**Screening crystals that contain europium for a chosen maximum zone-centre phonon frequency without LO shift**

In this exercise, the maximum zone-centre phonon frequency without LO shift of 9 crystals that contain europium is calculated candidate by candidate with MACE-MPA-0 in MACE, until one is found at 479.5 cm⁻¹ within 10.0 cm⁻¹. We begin from the values of mean nearest-neighbour distance found in earlier calculations, which are given for each candidate in the table.

| candidate | mean nearest-neighbour distance (Å) |
|---|---|
| EuGdO2 (R3m) | 2.30 |
| EuZnTe2 (R-3m) | 3.03 |
| EuCO3 (R3m) | 1.55 |
| EuPdSb (P6_3/mmc) | 2.90 |
| EuAl2GaAs (P3m1) | 2.67 |
| EuSnCl2O2 (P4mm) | 2.47 |
| Eu2ZnAl3 (R-3m) | 3.00 |
| EuZrSO2 (P4/mmm) | 2.36 |
| EuGaRu2As (I4mm) | 2.61 |

Since earlier results for crystals that contain europium show that a larger mean nearest-neighbour distance mostly accompanies a lower maximum zone-centre phonon frequency without LO shift, we let the mean nearest-neighbour distance guide the choice.

For EuPdSb, the first candidate, the maximum zone-centre phonon frequency without LO shift is found to be 165.3 cm⁻¹. This is too low, so a crystal with a smaller mean nearest-neighbour distance is taken next: EuSnCl2O2, with a mean nearest-neighbour distance of 2.47 Å. It gives 486.2 cm⁻¹. The calculation for EuSnCl2O2 gives 486.2 cm⁻¹, within the tolerance of the target, and the search is complete after two runs.